This section describes a search: at which strain along [100] under uniaxial stress does the transverse strain of Si9Ge (I-4m2) come to -0.422 %, within 0.040 %? The calculations were done with SevenNet-l3i5, using SevenNet 0.13.0. For this question the available settings are -1.6, -0.8, +0.8 and +1.6 %. Intermediate values cannot be run.

We start at +0.8 % and obtain -0.216 %. The result so far is too high, and a crystal that is stretched in one direction usually shrinks across it. On that basis the search continues with +1.6 %, which returns -0.430 %. This is within the tolerance, so the search ends here.